Determination of the thickness of a film with (11-20) faces that yields a prescribed ionisation energy in BN (wurtzite)

The aim is an ionisation energy of 7.016 eV for BN (wurtzite), with a tolerance of 0.007 eV. The required thickness of a film with (11-20) faces is located by a series of LDA calculations in Quantum ESPRESSO. The crystal structures had previously been relaxed with PBE. The settings considered here are restricted to 5.1, 7.7, 10.2 and 12.8 Å.

An initial run is made at 12.8 Å and results in 7.030 eV. The first calculation used the setting at one end of the range and gave a value above the target. The search was accordingly restricted to the remaining side, where 7.7 Å yielded 6.941 eV. With the target lying between the values at 7.7 Å and 12.8 Å, the next calculation is performed at 10.2 Å and results in 7.012 eV. The result is therefore sufficiently close to the target of 7.016 eV, and no further runs were needed.